Search among crystals of space group P-43m for a specified value of the band gap

Calculations with rev-vdW-DF2 in CP2K are used to find, among 13 crystals of space group P-43m, a crystal whose band gap equals 0.77 eV to within 0.10 eV. Only one candidate is calculated at a time.

Earlier calculations provide the volume per atom of every candidate, as summarised in the table below.

```
candidate  volume per atom (Å³)
Al3BN4                     9.35
Mg4Se3S                   26.26
B4As3N                    11.66
Ta3SiGe4                  24.62
Zn3CdTe4                  31.21
GaIn3Sb4                  34.96
Ga3InSb4                  31.76
Al4As3P                   22.76
Zn4SeS3                   20.84
Al4Sb3N                   23.67
InB3N4                     8.21
Mg3ZnSe4                  26.26
SiGe4Sn3                  27.98
```

Candidates were chosen with reference to earlier results for crystals of space group P-43m, which show that a larger volume per atom mostly goes with a smaller band gap.

The calculation for Mg3ZnSe4, chosen as the first candidate, gives 1.90 eV.

With the result above the target, GaIn3Sb4 is selected next for its larger volume per atom of 34.96 Å³. This yields 0.00 eV.

A straight line through the last two results places the target at a volume per atom of about 31.43 Å³. Of the remaining candidates, Zn3CdTe4 (31.21 Å³) comes closest and gives 0.83 eV.

As this value lies within the tolerance of the target, the search among the crystals was concluded with this candidate.